Search over pressure for a given lattice parameter a of LuAuSn (half-Heusler)

At which pressure does the lattice parameter a of LuAuSn (half-Heusler) come to 6.6170 Å, within 0.0030 Å? Calculations with MACE-MPA-0 in MACE are used to answer this. The available settings are limited to 0, 1, 2 and 3 GPa.

The first run, at 3 GPa, gives 6.5744 Å. The value so far is too low. Since pressure usually shortens the lattice parameters, the next setting is 1 GPa, which gives 6.6173 Å.

The value falls inside the tolerance, which ends the search. The exact target of 6.6170 Å lies at about 1.01 GPa when interpolated between the runs.